The task is to find, among 11 crystals of space group P4mm that contain sulfur, one whose volume per atom is 9.86 Å³ to within 0.80 Å³. Each candidate is calculated in turn with SevenNet-0 in SevenNet.

The table below lists the candidates with their mean atomic mass, which is already known.

| candidate | mean atomic mass (u) |
|---|---|
| SrZrS2F2 | 47 |
| Hg8Te3Se2S3 | 140 |
| CaSnS3 | 51 |
| Li2Be2CS | 13 |
| CaTiS3 | 37 |
| EuZrS2F2 | 58 |
| ZrPbS2F2 | 67 |
| Ta3VS10 | 65 |
| TiPbS3 | 70 |
| Li2Be2GeS | 23 |
| BaZrS2F2 | 55 |

Earlier calculations on crystals of space group P4mm that contain sulfur show that the volume per atom mostly increases with the mean atomic mass. This rule, which we apply only to crystals of space group P4mm that contain sulfur, guides the choice.

The first candidate is TiPbS3, and its volume per atom comes out as 24.66 Å³.

Since the value is too high, we look for a lower mean atomic mass. Li2Be2CS, at 13 u, gives 9.90 Å³.

We have found the crystal we were looking for, which ends the search.